This page tracks a search for the pressure that brings the mean nearest-neighbour distance of CaS (rock salt) to 2.837 Å within 0.001 Å, with each run done in UPET 0.3.1 at the PET-OMat-S level. The settings open to us are 0, 0.5, 1 and 1.5 GPa, and no runs are possible in between.

At 1 GPa, the first calculation yields 2.842 Å. Our current value is too high. Physics points the way here: pressure usually brings the atoms closer together. Following that, we moved to 1.5 GPa and obtained 2.835 Å. Between the neighbouring settings 1 GPa and 1.5 GPa the result passes the target of 2.837 Å, yet neither of them lands within the tolerance. The closest we can get is 1.5 GPa, which gives 2.835 Å. A linear estimate between the two places the target at about 1.36 GPa.